Goal: find the strain along [100] under uniaxial stress that gives Si3Sn (P-4m2) a transverse speed of sound of 3.461 km/s, to within 0.007 km/s. Method: PBEsol in Quantum ESPRESSO. The available settings are -2.4, -1.6, -0.8 and 0 %. No other values can be run.

We start at -0.8 %. The result is 3.591 km/s.

This is too high. One run does not show which way to go. So a second run is made at -1.6 %. It gives 3.581 km/s.

Right direction, too short a step. Next run: -2.4 %. Result: 3.459 km/s.

The result lies within the tolerance, so the search is over.